One candidate at a time, revPBE calculations in GPAW give the electron affinity of 9 films that contain phosphorus until one reaches 3.618 eV, within 0.040 eV. Structures come from an earlier relaxation with PBEsol. For each candidate, earlier calculations have already given the band gap:

```
candidate         crystal structure    film  band gap (eV)
In3SbP2(11-20)                 P3m1   8.6 Å           1.16
Al2GaP3(11-20)                 P3m1   3.9 Å           2.19
MgCd2AsP(11-20)                P3m1   6.3 Å           0.19
GaP(110)                zinc blende   9.6 Å           1.04
Ga2InSbP2(11-20)               P3m1   6.1 Å           0.26
Ga2AsP(11-20)                  P3m1   5.9 Å           0.97
AlGaSbP(11-20)                  R3m   4.1 Å           1.71
Al3As2P(010)                     Cc  17.9 Å           0.98
Al2SbP(11-20)                  P3m1   8.2 Å           1.29
```

The choice rests on earlier results for films that contain phosphorus. There, the electron affinity is mostly smaller where the band gap is larger.

MgCd2AsP(11-20) comes first, with an electron affinity of 4.615 eV. The last result is above the target, so the search moves to a larger band gap. AlGaSbP(11-20), with 1.71 eV, gives 3.610 eV. Done in two runs: this crystal is the one that was looked for.